This search looks among 12 point defects in crystals that contain nitrogen for a defect formation energy of 5.01 eV within 0.30 eV. Candidates are taken one by one, and each is calculated with MACE-MPA-0 in MACE. The table below gives the outward shift of the neighbours for each candidate, taken from earlier calculations.

| candidate | crystal structure | defect | mean outward shift of neighbours (Å) |
|---|---|---|---|
| Zr2TiN3 | P-3m1 | Ti vacancy, cell of 23 atoms | 0.10 |
| Zr2HfNb3N6 | Amm2 | Hf-on-Nb antisite (site 1 of 3), cell of 24 atoms | 0.00 |
| Y2Sc3InN6 | Pm | Sc vacancy (site 3 of 3), cell of 35 atoms | 0.27 |
| Al2GaN3 | Cmc2_1 | N-on-Al antisite (site 2 of 2), cell of 24 atoms | 0.01 |
| Y2Sc2InN5 | C2/m | Sc-on-Y antisite, cell of 30 atoms | −0.07 |
| Sc5Al2N7 | C2/m | Sc vacancy (site 2 of 3), cell of 41 atoms | 0.12 |
| Ga7InN8 | P3m1 | In-on-Ga antisite (site 7 of 7), cell of 48 atoms | 0.16 |
| NbV2N3 | P-6m2 | N vacancy (next to 3 Nb and 3 V), cell of 23 atoms | 0.01 |
| SiGe5N8 | R-3m | N vacancy (next to 4 Ge), cell of 27 atoms | −0.05 |
| SiGeSnN4 | Imma | Sn vacancy, cell of 27 atoms | 0.22 |
| ScInN2 | P4/mmm | Sc vacancy, cell of 31 atoms | 0.15 |
| ZrHfCN | R3m | C vacancy, cell of 27 atoms | 0.09 |

We can use a trend from earlier results for point defects in crystals that contain nitrogen: those with a larger outward shift of the neighbours mostly show a higher defect formation energy. The first candidate is the Sc vacancy in Y2Sc3InN6, and its defect formation energy comes out as 7.60 eV. Because the last result is too high, the next choice is the In-on-Ga antisite in Ga7InN8, a crystal with a smaller outward shift of the neighbours (0.16 Å). It gives 1.28 eV. A linear estimate from the last two results places the target near an outward shift of the neighbours of 0.22 Å. The nearest remaining candidate is the Sn vacancy in SiGeSnN4 (0.22 Å), which yields 5.11 eV. With this result inside the tolerance, the search stops here, after three runs.